## Searching crystals that contain indium for a target minimum direct gap

Target: minimum direct gap of 1.858 eV ± 0.060 eV among 11 crystals that contain indium. Candidates are calculated one by one with WC in Quantum ESPRESSO. Structures were relaxed beforehand with PBEsol. The table lists the mean atomic mass, known beforehand, for each candidate.

```
candidate,structure,mean atomic mass (u)
GaInBi2O6,P-6m2,69.8
Y3AlIn2N6,P31m,50.6
ScAlIn2O6,R-3,39.8
In2HgS4,I-4,79.8
LiInO2,I4_1/amd,38.4
Sc2InN3,I-4m2,41.1
Ga3InP4,P-4m2,56.0
ScAl2InO6,R3,31.0
Sc3AlInN5,R3m,34.7
Zn2GaIn3O8,R-3m,48.1
InS,Pnnm,73.4
```

For crystals that contain indium, earlier results link mean atomic mass and minimum direct gap: where the mean atomic mass is higher, the minimum direct gap is mostly smaller. This sets the order of the search.

ScAlIn2O6 is calculated first and gives 2.390 eV.

The result is too high. Moving to a higher mean atomic mass, Y3AlIn2N6 at 50.6 u gives 0.927 eV.

Drawing a straight line through the last two results gives about 43.7 u for the mean atomic mass. Of those left, Sc2InN3 (41.1 u) is nearest: 1.815 eV.

This crystal matches the target within the tolerance, which ends the search after three runs.